For CdCN2 (R-3m) we are looking for the biaxial strain in the (0001) plane that gives a density of 4.845 g/cm³, with a tolerance of 0.007 g/cm³. The calculations use r2SCAN in the unnamed plane-wave code. Keep in mind that runs are possible only at -1, -0.5, 0, +0.5 and +1 %, and at no other setting.

We begin at +1 %, which gives 4.723 g/cm³. The result is too low. It helps to recall that stretching a crystal usually lowers its density. Following that, we try 0 %, which gives 4.790 g/cm³. The linear estimate from the last two runs is about −0.82 %. We take −1 %, the nearest setting we have, which gives 4.857 g/cm³. The target lies between the results at −1 % and 0 %, so we try −0.5 %, which sits between them. It gives 4.823 g/cm³. The target lies between the results for −1 % and −0.5 %, which are neighbouring settings, but neither result is within the tolerance. The closest is −1 %, with 4.857 g/cm³. A straight line between the two results reaches 4.845 g/cm³ at about −0.82 %.